Pressure needed to reach a target c-axis Drude plasma energy in TiAl (P4/mmm)

We look for the pressure at which the c-axis Drude plasma energy of TiAl (P4/mmm) equals 4.914 eV, allowing a tolerance of 0.030 eV. The answer comes from calculations with PBEsol in Quantum ESPRESSO. Keep in mind that runs exist only for 0, 5, 10, 15 and 20 GPa, so the answer must be one of these settings.

At 0 GPa, the starting point, the result is 4.584 eV. Run one used an extreme setting and fell short of the target. With only one direction left to try, 5 GPa came next and gave 4.756 eV. A linear estimate from the last two results puts the target near 9.6 GPa. We run the closest available setting, 10 GPa, and obtain 4.865 eV. Going on in the same direction, the next calculation is at 15 GPa. It gives 4.996 eV. For this case no setting is good enough. The target of 4.914 eV lies between the results for 10 GPa and 15 GPa, neighbours in the list of settings, and both miss it by more than the tolerance. 10 GPa comes closest, at 4.865 eV, and a straight line through the two results meets the target at about 11.9 GPa.